## Which of the crystals that contain bismuth has the wanted volume per atom

Which of 11 crystals that contain bismuth has a volume per atom of 23.46 Å³, within 0.80 Å³? The volume per atom is calculated for one candidate at a time. The calculations use r2SCAN+D4 in the unnamed plane-wave code. The table below shows the known mean atomic mass of each candidate.

```
candidate   structure  mean atomic mass (u)
BiSbSe3          Pnma                   114
AgBiSeS          P2/m                   107
LiBiO3            R-3                    53
AgBiAsI           R3m                   130
AgBiO3            R-3                    73
Bi2SI2O         P-4m2                   120
Bi5Sb3            R3m                   176
Bi2Te3            R3m                   160
BiSbAsPO8          Pm                    47
SrBiIO2          Cmcm                    91
Al2InBi2As         Cm                   110
```

Earlier results cover crystals that contain bismuth. In them, the volume per atom is mostly larger where the mean atomic mass is higher. This helps decide which candidate to try.

The first calculation is for Bi2SI2O. It gives a volume per atom of 27.63 Å³. Too high. The next candidate needs a lower mean atomic mass. That is AgBiSeS, at 107 u. Its result is 23.28 Å³. This crystal meets the target of 23.46 Å³. The search is complete.